We want the biaxial strain in the (001) plane at which TiPtSi2 (P2_1/m) has a density of 8.05 g/cm³. A deviation of up to 0.01 g/cm³ is acceptable. The calculations use PBEsol in VASP 6.6.1. Only the settings 0, +0.75, +1.5 and +2.25 % are open to us.

The starting point is 0 %. There the value is 8.11 g/cm³. So far the value is too high. We know that stretching a crystal usually lowers its density. The search therefore moves to +1.5 %. The result is 7.99 g/cm³. A straight line through the last two runs reaches the target at about +0.75 %. The nearest available setting is +0.75 %. It gives 8.05 g/cm³. This meets the target within the tolerance. The search took three runs.